# Adjusting strain along [100] under uniaxial stress to reach a specified minimum direct gap in MgZnCdO3 (Imm2)

The aim is to find the strain along [100] under uniaxial stress at which MgZnCdO3 (Imm2) has a minimum direct gap of 2.020 eV, within 0.005 eV. Each run is a TASK calculation in GPAW. Structure relaxation was done separately, with PBE, before these calculations. Calculations are limited to -1.5, 0, +1.5 and +3 %.

The search begins at 0 %, which gives 1.980 eV. Since one run cannot show the direction, and the value is below the target, the next run is at +3 %. It yields 2.048 eV. From the last two runs, a linear estimate gives roughly +1.8 %. The closest setting that can be used is +1.5 %. It yields 2.017 eV. This is within the tolerance, and the search ends after three runs.